Goal: an elastic constant C44 of 55.5 GPa, within 7.0 GPa. Candidates: 12 crystals that contain nitrogen. Method: r2SCAN in VASP, one candidate per run. From earlier calculations, the formation energy of each candidate is known:

| candidate | structure | formation energy (eV/atom) |
|---|---|---|
| Ga4PN3 | P-43m | -0.4168 |
| TiN | WC type | -1.6359 |
| AlIn3N4 | P3m1 | -0.4200 |
| Ca6SiBiN2 | Fm-3m | -0.9819 |
| Al4CSN2 | I-42m | -1.0755 |
| InBSbN | P3m1 | 0.0709 |
| BN | zinc blende | -1.3582 |
| AlIn3Sb3N | P3m1 | 0.0538 |
| Sc4AlN5 | I4/m | -1.9833 |
| AlIn5N6 | P31m | -0.3695 |
| Ba3N | P6_3/mcm | -0.4785 |
| TaPbNO2 | P4/mmm | -1.7636 |

Among crystals that contain nitrogen, earlier results link formation energy and elastic constant C44: those with a higher formation energy mostly have a lower elastic constant C44. This helps us pick.

First candidate: TiN. Result: 120.5 GPa. Too high. We move to a higher formation energy and pick BN, whose formation energy is -1.3582 eV/atom. This gives 469.8 GPa. This is further from the target, not closer. So formation energy does not explain everything. The search continues after BN. Since the result is too high, we choose a crystal with a higher formation energy. This is InBSbN, at 0.0709 eV/atom. Its result is 31.6 GPa. A straight line through the last two results reaches the target at a formation energy near -0.0070 eV/atom. The closest candidate still left is AlIn3Sb3N (0.0538 eV/atom), which gives 19.5 GPa. AlIn3Sb3N breaks the rule of thumb. Its result moved away from the target. Clearly formation energy is not the only factor. We go on. Since the result is too low, we choose a crystal with a lower formation energy. This is AlIn5N6, at -0.3695 eV/atom. Its result is 59.0 GPa. So the search ends with this crystal, close enough to 55.5 GPa.